Problem: at which share of Se replaced by Te does the formation energy of PdPt3Se8 (R-3) reach −0.2595 eV/atom, to within 0.0020 eV/atom? We answer this with PBEsol calculations in VASP 6.6.1. Keep in mind that calculations are available only at 0, 37.5, 62.5, 87.5 and 100 %, so the answer has to be one of these settings.

We start at 62.5 % and obtain −0.2841 eV/atom. This is too low, and one run does not tell us which way to go. A second run at 100 % gives −0.3083 eV/atom.

Fitting a straight line to the last two results suggests 24 %. Rounding to the nearest available setting, we run 37.5 % and get −0.2775 eV/atom. A linear estimate from the last two points puts the target near 1 %. We take the closest setting, 0 %, and obtain −0.2585 eV/atom. This is within the tolerance, so the search stops here.